# Finding the strain along [010] under uniaxial stress at which V2MoO8 (Cmm2) reaches a target band gap

Calculations with G0W0@HSE06 in VASP 6.6.1 were used to determine the strain along [010] under uniaxial stress at which V2MoO8 (Cmm2) attains a band gap of 2.704 eV, within 0.010 eV. All calculations were performed on structures relaxed beforehand with r2SCAN. Only the settings -2.25, -1.5, -0.75 and 0 % are accessible in the present set of runs.

At 0 %, the initial calculation yields 2.643 eV. -1.5 % was tried next, because the first run, made at the end of the range of settings, gave a value that was too low and left candidates on one side only. It gave 2.763 eV.

A straight line through the last two runs reaches the target at about -0.76 %. The nearest available setting, -0.75 %, gives 2.705 eV. This lies within the tolerance, and the search for 2.704 eV ended after three runs.